We want to find the biaxial strain in the (0001) plane at which AlCuO2 (P6_3/mmc) has an electronic permittivity of 5.178, within 0.010. The runs are done with r2SCAN in the unnamed code. Keep in mind that calculations are available only at -1.2, 0, +1.2 and +2.4 %, so the answer has to be one of these settings.

The first run, at 0 %, gives 5.252. This is too high, and one run does not tell us which way to go. A second run at +2.4 % gives 5.109. Fitting a straight line to the last two results suggests +1.2 %. Rounding to the nearest available setting, we run +1.2 % and get 5.178. The target is met within the tolerance, and the search is complete.

Below, the runs described above are listed in the order in which they were carried out.

```json
[
  {"strain (%)": 0, "electronic relative permittivity": 5.252},
  {"strain (%)": 2.4, "electronic relative permittivity": 5.109},
  {"strain (%)": 1.2, "electronic relative permittivity": 5.178}
]
```